Among 15 crystals that contain arsenic, we searched for one with a mean nearest-neighbour distance of 2.642 Å to within 0.020 Å. Each candidate was calculated in turn with PET-MAD-S 1.6+D3(BJ) as implemented in UPET.

The following table lists the mean atomic mass, which is known for every candidate.

```
candidate,mean atomic mass (u)
AlBAs2 (R3m),47
Ga3SbAsP (P3m1),73
Al5AsP4 (R3m),33
As4P3Br3 (Cm),63
AlGa4As5 (R3m),68
Mg3As2 (P-3m1),45
In3SbAsP (Imm2),95
Si3As4 (P31c),55
MgZnAsI (P3m1),73
In6SbAsP4 (Cm),84
Al2B3As4P (Cm),42
MgSiAs2 (I-42d),51
SbAsTe2Se (Cm),106
B3AsN2 (I-4m2),23
GaAlAs2 (R3m),62
```

For crystals that contain arsenic, earlier results indicate that the mean nearest-neighbour distance is mostly larger where the mean atomic mass is higher. The choice of candidates follows this trend.

GaAlAs2 was calculated first and gave a mean nearest-neighbour distance of 2.444 Å.

Since the value was below the target, we chose a crystal with a higher mean atomic mass. The choice was In6SbAsP4, at 84 u, which gave 2.571 Å.

Drawing a straight line through the last two results gives a mean atomic mass of about 96 u for the target. We chose In3SbAsP, at 95 u, and obtained 2.633 Å.

It is therefore the crystal that was looked for. The search required three runs.